## Selecting a crystal from gallium-doped crystals by its substitution energy

The task is to identify, among 11 gallium-doped crystals, a crystal whose substitution energy equals 5.59 eV within 0.10 eV. Calculations are performed with PBEsol in the unnamed code for one candidate at a time. The starting point is the change in volume per atom of the candidates, taken from earlier calculations and given in the following table.

| candidate | crystal structure | defect | change in volume (%) |
|---|---|---|---|
| Si2GeSnC2 | I-4m2 | Ga-doped, cell of 30 atoms | -0.66 |
| AlPt3 | I4/mcm | Ga-doped, cell of 32 atoms | 0.17 |
| InAs | wurtzite | Ga-doped, cell of 36 atoms | -1.15 |
| Al2PbO4 | Ama2 | Ga-doped, cell of 42 atoms | 0.52 |
| Al2NiPt | I4/mmm | Ga-doped, cell of 32 atoms | 0.46 |
| AlCu | C2/m | Ga-doped, cell of 30 atoms | 0.04 |
| Mg2Zn4Te3S3 | Cm | Ga-doped, cell of 36 atoms | 1.09 |
| MoSi2 | P6_222 | Ga-doped, cell of 27 atoms | 0.65 |
| Mg2SiO4 | P-3m1 | Ga-doped, cell of 42 atoms | 1.15 |
| Cd2SnSeS2 | I4mm | Ga-doped, cell of 30 atoms | -1.62 |
| Ti10Si3Ge3 | P-62m | Ga-doped, cell of 32 atoms | 0.53 |

The choice of candidate follows a trend seen in earlier results for gallium-doped crystals: where the change in volume per atom is larger, the substitution energy is mostly higher as well. As the first candidate we take Ga-doped InAs. Its substitution energy comes out at -0.12 eV. Since the result lies below the target, we turn to a crystal with a larger change in volume per atom, namely Ga-doped Mg2SiO4 at 1.15 %. It gives 5.64 eV. This lies within the tolerance around the target of 5.59 eV, so this crystal is the one sought, found after two runs.